Searching crystals of space group I4/mmm for a wanted volume per atom

Which of 12 crystals of space group I4/mmm has a volume per atom of 25.0 Å³, within 0.6 Å³? We calculate the volume per atom with RPBE in VASP 6.6.1, one candidate at a time. The following table shows the mean atomic mass, known in advance for every candidate.

| candidate | mean atomic mass (u) |
|---|---|
| BBr2 | 56.9 |
| CaB4 | 16.7 |
| SiO2 | 20.0 |
| CaPd2Ge2 | 79.6 |
| Sc | 45.0 |
| BaZn2As2 | 83.6 |
| SrCu2As2 | 72.9 |
| Sb | 121.8 |
| LaRu2P2 | 80.6 |
| TiH2 | 16.6 |
| MoSi2 | 50.7 |
| Cu3O2 | 44.5 |

To choose among the candidates, the search uses what earlier results show for crystals of space group I4/mmm, namely that a higher mean atomic mass mostly comes with a larger volume per atom. We begin with TiH2 and obtain 7.3 Å³. The value falls short, so the search moves to a higher mean atomic mass. BaZn2As2, at 83.6 u, returns 24.7 Å³. This value meets the target of 25.0 Å³, so the search has found its crystal.